# Finding the share of Cd replaced by Zn that gives CdAs2 (I4_122) the wanted density

We looked for the share of Cd replaced by Zn at which the density of CdAs2 (I4_122) comes to 5.73 g/cm³, give or take 0.01 g/cm³. All runs were done with PBEsol in the unnamed plane-wave code. Runs exist for 0, 25, 50, 75 and 100 % and for no other settings.

Starting at 75 %, we get 5.79 g/cm³.

The target is lower than that, but one point isn't enough to know which way to go. A run at 100 % gives 5.73 g/cm³.

That counts as a match for the target, and the search ends here after two runs.